Using PBE in VASP 6.6.1, the minimum direct gap was computed candidate by candidate to find, among 9 crystals of the ReO3 type, one at 1.75 eV within 0.20 eV.

For each candidate, the volume per atom had been obtained in earlier calculations. These values are shown below.

```
candidate,volume per atom (Å³)
AlF3,12.1
YF3,20.9
SbF3,21.6
AlCl3,25.7
ScF3,16.9
BiCl3,40.0
LuF3,19.2
LaF3,25.7
InF3,18.4
```

The selection relied on a trend observed earlier for crystals of the ReO3 type: where the volume per atom was larger, the minimum direct gap was mostly smaller. The search started with LuF3 and obtained 7.62 eV. To lower the result, we selected BiCl3, whose volume per atom of 40.0 Å³ was larger, and obtained 1.25 eV. This result was too low, so a crystal with a smaller volume per atom was taken next: AlCl3, with 25.7 Å³, gave 1.40 eV. The result fell short of the target, so a candidate with a smaller volume per atom was calculated next. For SbF3, with 21.6 Å³, the result was 1.62 eV. This value fell within the tolerance, so the crystal was accepted and the search was concluded.